## Finding the strain along [1-100] under uniaxial stress that gives SnS2 (CdI2 type) a chosen minimum direct gap

Our task concerns SnS2 (CdI2 type). We look for the strain along [1-100] under uniaxial stress at which its minimum direct gap is 1.851 eV, within 0.007 eV. The calculations use PBE+D3(BJ) and run in Quantum ESPRESSO. Only the following settings can be chosen for a run: -2.25, -1.5, -0.75 and 0 %.

Our starting point is 0 %. There the calculation gives 1.674 eV.

A result that is too low at the outermost setting leaves only one direction open. The subsequent run therefore used −1.5 %, for which the value was 1.832 eV.

The direction was correct, but the step was too small. So we try −2.25 %. The result is 1.849 eV.

We have hit the target within the tolerance. The search is over.